I search for the pressure that gives YRh (CsCl type) a mean nearest-neighbour distance of 2.9701 Å, within 0.0030 Å. The runs use SevenNet-l3i5 in SevenNet. I can run the calculations at 0, 2, 4 and 8 GPa and at no other settings.

At 4 GPa, the first run comes out at 2.9477 Å. The value so far is too low. Since pressure usually brings the atoms closer together, I move to 0 GPa, which gives 2.9808 Å. Drawing a straight line through the last two results, I expect the target near 1.3 GPa. I run the nearest available setting, 2 GPa, and get 2.9636 Å. Although 2.9701 Å falls between the results for the neighbouring settings 0 GPa and 2 GPa, neither of them comes within the tolerance, so the search ends without a match. Of the two, 2 GPa comes closest with 2.9636 Å, and interpolating linearly between them puts the target near 1.2 GPa.